At which biaxial strain in the (001) plane does the mean nearest-neighbour distance of Si7Ge (P-43m) reach 2.3503 Å, within 0.0020 Å? Tersoff calculations in LAMMPS answer this. You can run the calculation at -2.4, -1.2, 0, +1.2 and +2.4 %, but at no other setting.

The run at 0 % comes first and returns 2.3593 Å. So far the result is too high, and stretching a crystal usually moves its atoms apart. The search therefore moves to -1.2 % and obtains 2.3497 Å. That meets the target 2.3503 Å within the tolerance. Search complete after two runs. Interpolation between runs puts the exact value of 2.3503 Å at about -1.13 %.